Among 12 crystals of three elements, we want one whose band gap comes to 2.490 eV, within 0.100 eV. The calculations use LAK in VASP 6.6.1, one candidate at a time. A different method, PBEsol, was used earlier to relax the crystal structures.

The mean atomic mass is already known for every candidate. Here it is:

<table>
<tr><th>candidate</th><th>structure</th><th>mean atomic mass (u)</th></tr>
<tr><td>YScN2</td><td>Cm</td><td>40</td></tr>
<tr><td>KLiSe</td><td>P4/nmm</td><td>42</td></tr>
<tr><td>In2PN</td><td>P3m1</td><td>69</td></tr>
<tr><td>CaCdO2</td><td>P4/mmm</td><td>46</td></tr>
<tr><td>ScBiO3</td><td>R32</td><td>60</td></tr>
<tr><td>MgZnO2</td><td>P3m1</td><td>30</td></tr>
<tr><td>AuPdSn8</td><td>C222</td><td>125</td></tr>
<tr><td>GaBiO3</td><td>P6_3/mmc</td><td>65</td></tr>
<tr><td>Co3Ni3Pt2</td><td>P4mm</td><td>93</td></tr>
<tr><td>HfTi3O8</td><td>Pm</td><td>38</td></tr>
<tr><td>Co4PtGe</td><td>P-6m2</td><td>84</td></tr>
<tr><td>MnNiF4</td><td>Cmmm</td><td>32</td></tr>
</table>

Here is a helpful pattern from earlier results: among crystals of three elements, the band gap mostly falls as the mean atomic mass rises. So we let the mean atomic mass guide our choice.

Our first candidate, YScN2, gives 0.615 eV.

The value is below the target. We move to a lower mean atomic mass and pick MnNiF4, with 32 u, which gives 2.013 eV.

We are below the target, which points to a lower mean atomic mass. The next candidate is MgZnO2, with a mean atomic mass of 30 u, and it gives 2.486 eV.

This crystal matches the target of 2.490 eV, so we are done after three runs.